Which of 9 single layers that contain tellurium has an electron affinity of 4.24 eV, within 0.05 eV? The electron affinity is calculated for one candidate at a time, with PW91 in GPAW 26.7.0. Relaxation of the structures was done earlier, with PBE. We start from known values of the band gap. Earlier calculations give them for all candidates, as listed below.

```
candidate   band gap (eV)
GeBiSbTe4           0.888
Bi3SbTe6            0.813
GeTe                0.944
GaInTe2             1.274
Sb2Te3              0.731
GaBi2SbTe6          0.239
Ge2TeSe             1.000
BiSbTe2Se           0.696
SnBiSbTe4           0.693
```

We choose candidates using a trend in earlier results for single layers that contain tellurium. In these, the electron affinity is mostly smaller when the band gap is larger.

We start with Bi3SbTe6, which gives 4.56 eV. The value exceeds the target. Ge2TeSe, whose band gap is larger at 1.000 eV, is calculated next. It gives 3.39 eV. A straight line through the last two results puts the target at a band gap of about 0.864 eV. Of the candidates left, GeBiSbTe4 comes nearest, with 0.888 eV. It gives 4.24 eV. This matches the target of 4.24 eV. The search stops with this crystal.